Finding the biaxial strain in the (100) plane that gives La2Ga5In5Co (I-4m2) a chosen strain normal to the plane

The question is which biaxial strain in the (100) plane brings the strain normal to the plane of La2Ga5In5Co (I-4m2) to 0.371 %, within 0.070 %. Runs with PET-OMat-S in UPET 0.3.1 are used to find it. Only the settings -1, -0.5, +0.5 and +1 % are accessible in the calculations.

The search begins at +0.5 %, which gives −0.380 %.

The last result was too low. The correction follows from the fact that a crystal that is stretched in a plane usually gets thinner across it. The next run was made at −1 %. This gave 0.794 %.

Following a straight line through the two latest results, the target should lie near −0.46 %. The run is made at −0.5 % and yields 0.346 %.

This value is within the tolerance. The search ends after three runs.